For LaGaO3 (R-3c), the biaxial strain in the (0001) plane was sought at which the volume per atom equalled 11.989 Å³ to within 0.030 Å³. The volume per atom was calculated with r2SCAN using the unnamed code. Only the settings -1.2, 0, +1.2 and +2.4 % were accessible to the calculations.

At 0 %, the initial calculation yielded 11.790 Å³. The current value was too low, and because stretching a crystal usually gives it more volume, the search turned to the side this implied. At +1.2 % the result was 11.986 Å³. The value was within the tolerance, so the search concluded after two runs.